Which biaxial strain in the (001) plane gives Co2Ni2Si3Ge (Pm) the wanted density

The target is a density of 6.52 g/cm³ for Co2Ni2Si3Ge (Pm), within 0.01 g/cm³, and the setting to find is the biaxial strain in the (001) plane. The runs used PET-OMat-S in UPET. Settings other than 0, +0.8, +1.6 and +2.4 % cannot be run.

Run one, at 0 %: 6.61 g/cm³. The value so far is too high. Since stretching a crystal usually lowers its density, the next run was +1.6 %, which gave 6.51 g/cm³. That is within the tolerance of the target, so the search ends here. Between the runs, interpolation gives 6.52 g/cm³ at about +1.440 %.